Search over pressure for Tl2CuPb2O6 (I4/mmm), target density 9.812 g/cm³ within 0.040 g/cm³, using PBE in the unnamed plane-wave code. The settings are limited to 0, 2.5, 5 and 7.5 GPa.

The first setting, 0 GPa, gives 9.547 g/cm³.
Value too low. Because pressure raises the density, the search moves to 2.5 GPa. Result: 9.825 g/cm³.
Done: 2.5 GPa gives 9.825 g/cm³, close enough to 9.812 g/cm³, in two runs.
For exactly 9.812 g/cm³, interpolation between runs gives about 2.38 GPa.